**Adjustment of pressure to reach a chosen mean nearest-neighbour distance for WPb3O6 (Fm-3m)**

Calculations with LDA in VASP 6.6.1 serve to establish the pressure at which WPb3O6 (Fm-3m) attains a mean nearest-neighbour distance of 2.153 Å, within 0.002 Å. The available runs are restricted to the settings 0, 1.5, 3 and 6 GPa.

The initial run is made at 0 GPa and gives 2.170 Å. The last value was too high. Because pressure usually brings the atoms closer together, the search continued at 3 GPa, where the value is 2.158 Å. Moving further in the same direction, to 6 GPa, gives 2.147 Å, since the previous step was insufficient. The results for 3 GPa and 6 GPa enclose the target of 2.153 Å, but both miss it by more than the tolerance, and no other setting lies between them. The best available result is 2.158 Å, for 3 GPa. A linear estimate puts the target at about 4.4 GPa.

Listed in chronological order, the runs were as follows.

| pressure (GPa) | mean nearest-neighbour distance (Å) |
|---|---|
| 0 | 2.170 |
| 3 | 2.158 |
| 6 | 2.147 |